Among 14 crystals of space group Pm-3m that contain nitrogen, we search for a shear modulus of 183.7 GPa, with a tolerance of 6.0 GPa. The shear modulus is calculated for one candidate after another, with PBEsol in VASP.

For each candidate, the formation energy is already known from earlier calculations. The table shows these values.

```
candidate  formation energy (eV/atom)
Zr3TiN4                        −1.914
Sc3HfN4                        −2.140
Y3CdN                          −0.965
Ti4C3N                         −1.212
TiAl3N4                        −1.398
In4CN3                          0.488
Co4N                            0.009
La4AsN3                        −1.114
V3CdN                          −0.475
ScZr3N4                        −2.030
Ti4BN3                         −1.622
AlIn3N4                        −0.070
Mg4N                           −0.242
Ti3GaN4                        −1.388
```

The choice was guided by earlier results for crystals of space group Pm-3m that contain nitrogen. In that group, those with a higher formation energy mostly have a lower shear modulus. The search begins with La4AsN3. Its shear modulus is 59.1 GPa. The value is too low, so the next crystal needs a lower formation energy. We try Sc3HfN4 (−2.140 eV/atom) and get 184.2 GPa. The value is close enough to 183.7 GPa. This crystal is the answer.